Among 12 crystals that contain caesium, a crystal with a band gap of 5.30 eV, within 0.20 eV, is sought. Candidates are calculated one after another with revTPSS, using VASP. The underlying structures are those obtained from an earlier relaxation with r2SCAN.

The table below gives the known mean atomic mass of every candidate.

| candidate | structure | mean atomic mass (u) |
|---|---|---|
| Cs3Mg3Br5Cl4 | P-1 | 67.53 |
| CsSb | zinc blende | 127.34 |
| CsMgCl3 | R-3m | 52.71 |
| CsPbBr3 | cubic perovskite | 115.96 |
| Cs2SnPCl | P-6m2 | 90.19 |
| CsSb | P6_3/mmc | 127.34 |
| CsCSN | Pnma | 47.75 |
| Cs4Ge3S3 | Fmm2 | 84.57 |
| CsAgCl2 | Cmcm | 77.92 |
| Cs2PbF6 | Fm-3m | 65.22 |
| CsOs2O6 | Fd-3m | 67.71 |
| Cs2SnCl6 | Fm-3m | 66.36 |

For crystals that contain caesium, the band gap is mostly smaller where the mean atomic mass is higher, according to earlier results. This relation informs the selection. The first calculation concerns CsSb (P6_3/mmc). Its band gap comes out at 0.00 eV. The result lies below the target. Moving to a lower mean atomic mass, the next candidate is CsMgCl3 (52.71 u), which gives 5.37 eV. This satisfies the tolerance, so the crystal is the one sought. The search required two runs in total.